# Reaching a target density in Rh2S3 (R-3c) by adjusting the pressure

At what pressure does the density of Rh2S3 (R-3c) come to 6.022 g/cm³, within 0.010 g/cm³? Calculations with MACE-MPA-0 in MACE answer this. The available settings are limited to 0, 1.5, 3 and 6 GPa.

Starting at 3 GPa, the result is 6.089 g/cm³. Our current value is too high, and pressure raises the density. The search therefore moves to 1.5 GPa, which gives 6.017 g/cm³. This lies within the tolerance around the target of 6.022 g/cm³, and the search stops after two runs. By interpolation between the runs, the setting for exactly 6.022 g/cm³ is close to 1.60 GPa.